This search goes through 11 crystals that contain silicon to find a band gap of 1.525 eV, within 0.200 eV. We calculate the band gap with PBE0 in VASP 6.6.1 for one crystal at a time. A relaxation with PBEsol precedes these calculations and supplies the structures. For every candidate, we already know the mean atomic mass, listed here:

\begin{tabular}{lrr}
\hline
candidate & structure & mean atomic mass (u) \\
\hline
Si3Ge5 & P3m1 & 55.93 \\
Si2GeO6 & C2 & 24.98 \\
HfSiSn2O8 & Cmm2 & 47.67 \\
SnSiO4 & F-43m & 35.13 \\
Mg3SiGe2N6 & P31c & 27.53 \\
Si3Ge3N8 & R3 & 29.59 \\
SnSiO4 & C222\_1 & 35.13 \\
SnSiO4 & I-4 & 35.13 \\
Si5Ge & C2/m & 35.51 \\
TiSiO4 & I-4 & 23.32 \\
LiSi2N3 & Cmc2\_1 & 17.52 \\
\hline
\end{tabular}

Earlier results for crystals that contain silicon show that those with a higher mean atomic mass mostly have a smaller band gap, and this guides the choice of the next candidate.

1. For HfSiSn2O8, the first candidate, the calculated band gap is 4.554 eV.
2. This is too high, so the next candidate has a higher mean atomic mass: Si3Ge5, with 55.93 u. It gives 1.657 eV.

This crystal is therefore the one the search looks for.